Adjustment of biaxial strain in the (110) plane to reach a set mean nearest-neighbour distance for CdO (rock salt)

Calculations with WC in SIESTA were used to find at which biaxial strain in the (110) plane the mean nearest-neighbour distance of CdO (rock salt) came to 2.3396 Å, within 0.0002 Å. The runs were restricted to the following settings: -1, 0, +1 and +2 %.

At 0 %, the starting point, the result was 2.3390 Å. The result up to this point was too low. Because stretching a crystal usually moves its atoms apart, the setting was changed to +2 %. This gave 2.3404 Å. The straight line through the two most recent results crossed the target near +0.9 %. At +1 %, the nearest available setting, the result was 2.3395 Å. This met the tolerance, and the search stopped after three runs.